**Locating the biaxial strain in the (001) plane that gives MgCd2 (C2/m) a chosen volume per atom**

The aim is to find the biaxial strain in the (001) plane at which the volume per atom of MgCd2 (C2/m) reaches 20.3 Å³, to within 0.1 Å³. Calculations with PBEsol in VASP are used for this. Calculations are restricted to -1, 0, +1 and +2 %, with no values in between.

At 0 %, the first result is 20.6 Å³.

With the result too high and given that stretching a crystal usually gives it more volume, the search moves to -1 %: 20.3 Å³. That is close enough to 20.3 Å³, and the search finishes here.